The task: find the biaxial strain in the (0001) plane that gives CaHgSO (P6_3mc) a volume per atom of 19.23 Å³, within 0.03 Å³. We calculate with LDA in CP2K 2026.2. Only a fixed set of settings is available: -1.6, -0.8, 0, +0.8 and +1.6 %.

We begin with −1.6 %. This gives 18.64 Å³. Here stretching a crystal usually gives it more volume. Our result is too low, so 0 % is the sensible next step. It yields 18.95 Å³. The linear estimate from the last two runs is about +1.45 %. The nearest setting we can use is +1.6 %. The result is 19.25 Å³. This meets the target of 19.23 Å³. The search ends.